**Screening of films with (010) faces that contain carbon for a target electron affinity**

Which of 8 films with (010) faces that contain carbon has an electron affinity of 1.22 eV, within 0.10 eV? Candidates are calculated one after another with r2SCAN, run in the unnamed code.

The candidates and their band gap, taken from earlier calculations:

```
candidate     crystal structure              film  band gap (eV)
Na5LiC6(010)               Imm2            18.2 Å            3.6
Si7C(010)                    Cm             3.6 Å            0.8
YCN(010)                   C2/m             3.7 Å            0.2
Ge2SnC3(010)               Imm2  10.0 Å, H-capped            2.2
Si2CN4(010)              P2_1/m             4.1 Å            1.1
CsCN(010)                  Amm2            14.4 Å            4.8
K4HfCS6(010)               Imm2            17.0 Å            1.9
KCSN(010)                  Pbcm            16.4 Å            4.6
```

Previous results for films with (010) faces that contain carbon indicate that a larger band gap mostly comes with a smaller electron affinity. Candidates were chosen with this in mind.

The search starts with YCN(010), for which an electron affinity of 4.09 eV is obtained.

To bring the result down, Na5LiC6(010) is calculated next, with a larger band gap of 3.6 eV. It gives 1.27 eV.

This crystal meets the target. The search was completed in two runs.